The question was at which strain along [0001] under uniaxial stress the static permittivity of Sc2O3 (R-3c) reaches 20.62, to within 0.05. I've tried to answer it with PBEsol calculations in VASP. The set-up only allows runs at -2, -1, 0, +1 and +2 %, so I can't check any intermediate values.

I started at 0 %, which gave 20.36. Too low, then, though from one point there's no telling which way to go. I therefore did a second run at -1 %, which came out at 20.13.

Drawing a straight line through the last two results gives about +1.1 % for the target. The closest setting I could use was +1 %, and there the result was 20.65. That falls within the tolerance, so no further runs were needed.